A search was made for the biaxial strain in the (110) plane that brought the minimum direct gap of PbTiO3 (I4/m) to 2.131 eV, within 0.005 eV, using calculations with PBEsol in GPAW. Runs were possible only at the following settings: -1, 0, +1 and +2 %.

The initial setting was 0 %, for which 2.166 eV was obtained. Being too high, the result called for a second run, since one run alone did not indicate the direction. At +2 %, the value was 2.107 eV. A straight line through the last two results reached the target at about +1.2 %. The nearest available setting was +1 %, which gave 2.134 eV. As this was within the tolerance, the search stopped at that point.